Task for CdCu2GeSe4 (I-42m): tune the uniaxial strain along x until the energy above the undeformed crystal hits 6.0 meV/atom, within 0.3 meV/atom. All runs use PBEsol in the unnamed plane-wave code. The setup allows runs at -3, -2.25, -1.5 and -0.75 % and at no other settings.

We begin with -2.25 %, which yields 3.2 meV/atom.
The current value is too low. Because the energy rises as the crystal is deformed further, the search continues with -3 % and gets 5.8 meV/atom.
That is within the tolerance. The search takes two runs in total.